# Pressure as a control parameter for the lattice parameter a of Si4Ge3Sn2C3 (P3m1)

For Si4Ge3Sn2C3 (P3m1), the pressure required to bring the lattice parameter a to 3.118 Å, within 0.002 Å, was established by a series of rev-vdW-DF2 calculations with VASP. The search is limited to the values 0, 1, 2 and 4 GPa, at which calculations can be performed.

A first run at 0 GPa gave 3.138 Å. The value obtained so far was too high. Since pressure usually shortens the lattice parameters, the search moved to 1 GPa, which gave 3.127 Å. A straight line through the last two runs reaches the target at about 1.8 GPa. The nearest available setting, 2 GPa, gave 3.118 Å. The target of 3.118 Å is thus met within the tolerance, and the search was concluded after three runs.